Locating the biaxial strain in the (010) plane at which PtIrSiGe (Pm) attains a prescribed strain normal to the plane

This section follows a search for the biaxial strain in the (010) plane that gives PtIrSiGe (Pm) a strain normal to the plane of 1.0 %, within 0.1 %, the strain normal to the plane being calculated with PBE in VASP 6.6.1. The search is confined to the settings -1, -0.5, +0.5 and +1 %, since these are the only ones at which a run can be made.

A first calculation at +1 % yields −1.0 %. It is known that a crystal that is stretched in a plane usually gets thinner across it. With the current value too low, this fixes the side on which the search must continue, and the run with +0.5 % returned −0.5 %.

The last two runs, joined by a straight line, suggest that the target is reached at about −1.00 %. We therefore take −1 %, the nearest setting, and obtain 1.0 %. The result falls within the tolerance of the target, and the search is complete after three runs.